## Finding the pressure at which ZrNi (Cmcm) reaches a given lattice parameter a

ZrNi (Cmcm): which pressure gives a lattice parameter a of 3.225 Å, to within 0.006 Å? Calculations with PBEsol in ABINIT should answer this. The available settings are 0, 5, 10 and 15 GPa. No runs are possible between or beyond them.

Began at 15 GPa and got 3.137 Å.

As the value is too low and pressure usually shortens the lattice parameters, the search moves to 5 GPa. This gives 3.222 Å.

That meets the target of 3.225 Å within tolerance. No further runs needed.